**Among single layers: a crystal with a specified ionisation energy**

Target: an ionisation energy of 7.79 eV, within 0.09 eV, among 13 single layers. Each candidate is calculated in turn using PW91 in GPAW.

For each candidate, the band gap from earlier calculations is as follows.

<table>
<tr><th>candidate</th><th>band gap (eV)</th></tr>
<tr><td>AlP</td><td>2.3</td></tr>
<tr><td>SnBr2</td><td>2.2</td></tr>
<tr><td>WSe2</td><td>1.5</td></tr>
<tr><td>GeS</td><td>1.7</td></tr>
<tr><td>ZrHf2Se3S3</td><td>0.9</td></tr>
<tr><td>BiCl3</td><td>3.3</td></tr>
<tr><td>W3MoS8</td><td>1.7</td></tr>
<tr><td>W3MoTe8</td><td>1.1</td></tr>
<tr><td>WS2</td><td>1.8</td></tr>
<tr><td>SnS2</td><td>1.6</td></tr>
<tr><td>PtS2</td><td>1.7</td></tr>
<tr><td>Ge6Te5S</td><td>1.0</td></tr>
<tr><td>Ge6TeS5</td><td>1.2</td></tr>
</table>

Earlier results for single layers show that those with a larger band gap mostly have a higher ionisation energy, which guides the choice. First comes GeS. Its ionisation energy is 5.13 eV. Below target. Next is BiCl3, whose band gap is larger, at 3.3 eV. It returns 7.84 eV. The result is close enough to the target, and the search among crystals stops here.